Target: minimum direct gap of BaSrZrTiO6 (F-43m) equal to 4.683 eV within 0.010 eV, varying strain along [001] under uniaxial stress. Method GLLB-SC, code GPAW. Geometries come from an earlier relaxation with r2SCAN. Only 0, +1.5, +3 and +4.5 % can be run, and nothing in between.

I began at 0 % and got 4.753 eV.

Too high at the extreme setting means the remaining settings are all on one side. The next run uses +1.5 % and returns 4.678 eV.

That is close enough to 4.683 eV to be within the tolerance, so no further runs are needed.

The exact value 4.683 eV lies at about +1.40 %, by interpolation between runs.